## Screening crystals of three elements for a target bulk modulus

Which of 14 crystals of three elements has a bulk modulus of 319 GPa, within 6 GPa? The bulk modulus is calculated with PBE in the unnamed plane-wave code for one candidate at a time.

Previously calculated volumes per atom of the candidates are as follows.

```
candidate	volume per atom (Å³)
AlGa4As5 (I-4m2)	23.666
ZnNiSn8 (C222)	24.855
ScIn3O6 (R3)	12.912
La3ScGe3 (P-6m2)	28.866
WMoSi4 (Cmmm)	13.628
TaNbN2 (P4/mmm)	10.784
CaLi2Ag3 (P-3m1)	20.181
In5AsP4 (R3m)	27.055
MnFePd6 (Fm-3m)	14.880
ScTl3C3 (P6_3/mmc)	17.650
GeSn5N8 (Pm)	16.233
InBO3 (R-3c)	10.876
W3Si4Ge2 (C2/m)	14.254
CsSe2O6 (Fd-3m)	13.684
```

Among crystals of three elements, a larger volume per atom mostly goes with a lower bulk modulus, according to earlier results. The search uses this. CsSe2O6 is calculated first: 109 GPa. The value is too low. TaNbN2, with a smaller volume per atom of 10.784 Å³, comes next and gives 320 GPa. This is the crystal that was sought. The search ends.